Which of the crystals of four elements has the wanted effective hole mass

The question is which of 10 crystals of four elements has an effective hole mass of 0.684 mₑ, within 0.020 mₑ. The effective hole mass is calculated with optB88-vdW in CP2K 2026.2, one candidate at a time. Atomic positions and cells were taken from a prior relaxation with PBE. Values of the minimum direct gap from earlier calculations are available for all candidates and are shown below.

```
candidate,structure,minimum direct gap (eV)
Ba2TiSnO6,P4/mmm,2.521
Zn4Cd4SeS7,P3m1,1.032
Al4In3As2P5,Cm,1.082
LuAlHgC2,P-4m2,0.889
Al3Ga3As5N,Pmm2,0.534
AlGaB2N4,P3m1,3.709
LuMgAlC2,P-4m2,1.212
KLiTe2H2,Pm,2.194
AlGaBN3,P3m1,3.226
GaInBN3,P3m1,0.766
```

Within crystals of four elements, previous results suggest that a larger minimum direct gap usually comes with a larger effective hole mass, so the minimum direct gap serves as a guide. The calculation for Zn4Cd4SeS7, the first candidate, yields an effective hole mass of 0.401 mₑ. As the result is too low, the search moves to a larger minimum direct gap and takes KLiTe2H2 (2.194 eV), which comes out at 0.790 mₑ. Since the result lies above the target, the next candidate should have a smaller minimum direct gap. The crystal LuMgAlC2, with 1.212 eV, gives 0.697 mₑ. The value is close enough to the target of 0.684 mₑ, so the search ends with this crystal.